Picking a crystal with a set elastic constant C11 from crystals of three elements

The aim is to find, among 12 crystals of three elements, a crystal with an elastic constant C11 of 77.0 GPa within 10.0 GPa. Candidates are calculated one after another with PBEsol in the unnamed plane-wave code. The table lists the volume per atom of each candidate, taken from earlier calculations.

```
candidate              volume per atom (Å³)
HfTaAl4 (F-43m)                        16.1
HgSbSe2 (R-3m)                         24.8
AlIn4N5 (R3m)                          14.5
Ga3InN4 (P3m1)                         12.4
SrZrO2 (R3m)                           18.7
Cu2AgIr (P3m1)                         13.5
SrB2C2 (I4/mcm)                        11.6
TiV2C2 (R-3m)                          10.4
CuAgSn (half-Heusler)                  18.7
VSiGe (I4mm)                           13.4
Ta2VN3 (P-6m2)                          9.9
V2AlC (R-3m)                           11.9
```

Among crystals of three elements, a larger volume per atom mostly goes with a lower elastic constant C11, according to earlier results. The search uses this to choose the next candidate.

1. We start with TiV2C2, which gives 459.6 GPa.
2. To bring the value down, the search moves to a larger volume per atom. With 18.7 Å³, CuAgSn is chosen, and it gives 122.4 GPa.
3. This is too high, so a crystal with a larger volume per atom is tried next: HgSbSe2, whose volume per atom is 24.8 Å³. It gives 75.2 GPa.

This crystal meets the target within the tolerance, which ends the search after three runs.